Our goal is a minimum direct gap of 4.855 eV for YScSi2O7 (C2), within 0.004 eV, and the setting we can change is the strain along [100] under uniaxial stress. We find it by running PBEsol calculations in the unnamed code. To answer this, we work with a short list of settings: -1, 0, +1 and +2 %. No other settings can be used for the runs.

We begin at 0 %. This first run gives 4.939 eV.

So far the value is too high. To learn which way to move, we need a second point, and we take it at -1 %. The result is 4.940 eV.

Moving that way took us further from the target. We therefore go to the other side, to +1 %. The result is 4.900 eV.

We moved in the right direction, but not far enough. So we go on to +2 % and get 4.857 eV.

We have reached 4.855 eV within the tolerance, and the search ends here.